At which biaxial strain in the (001) plane does the minimum direct gap of Ta3Al3N8 (Pm) reach 2.362 eV, within 0.007 eV? Calculations with PBEsol in CP2K answer this. Calculations can be done for -1.5, -0.75, 0, +0.75 and +1.5 % and for no other setting.

We start at 0 %. The result is 2.420 eV.
The value is above the target. The direction is not yet known, so a second run follows at -1.5 %. It gives 2.363 eV.
The tolerance is met, so the search ends. It took two runs in total.